### The formation energy of crystals that contain sulfur and selection of a candidate with the target value

A crystal with a formation energy of -2.0100 eV/atom, within 0.0700 eV/atom, was searched for among 14 crystals that contain sulfur. To this end, the formation energy was computed with SIESTA, using vdW-DF-C09, for one candidate at a time. The following table lists the candidates together with their volume per atom, taken from earlier calculations.

```
candidate	structure	volume per atom (Å³)
Bi4Se5S	Pm	28.4
Bi2Sb2S3	R-3m	27.0
Sc2BiSbS4	C2	23.8
MgSnS3	R3m	20.8
TaSO	Cmmm	15.1
GeSnTeS	P4/mmm	26.3
Bi4Se3S3	P2/m	27.4
ReMoSe2S2	P3m1	18.5
Ca2SO	P4/mmm	18.5
Hg4SnS5	R-3m	21.1
ReMo3S8	Pmm2	17.2
LiBiS2	Amm2	22.4
W2SeS3	P3m1	17.9
Sb10S3	R-3m	27.9
```

For crystals that contain sulfur, earlier results indicate that the formation energy is mostly higher when the volume per atom is larger. This relation was applied in selecting the candidates. The first candidate was Bi4Se5S, for which a formation energy of -0.4452 eV/atom was obtained. As the value was too high, ReMoSe2S2 was taken next because of its smaller volume per atom of 18.5 Å³. A value of -0.6002 eV/atom was obtained. A crystal with a smaller volume per atom was required, since the result was too high. For TaSO, with 15.1 Å³, the calculation yielded -2.0118 eV/atom. This crystal matches the target of -2.0100 eV/atom within the tolerance and was accordingly taken as the result of the search.